# GaAlN2 (R3m): density against share of Ga replaced by Sc

At which share of Ga replaced by Sc does the density of GaAlN2 (R3m) reach 4.270 g/cm³, within 0.070 g/cm³? Calculations with PBEsol in the unnamed code answer this. Runs are possible only at 0, 33.3, 66.7 and 100 %.

We start at 66.7 %. The result is 3.793 g/cm³.

The value is below the target. The direction is not yet known, so a second run follows at 100 %. It gives 3.366 g/cm³.

By a linear estimate, the target lies at about 30 %. The next run is at 33.3 %, the nearest available setting. It yields 4.249 g/cm³.

This result meets the target. The search stops after three runs.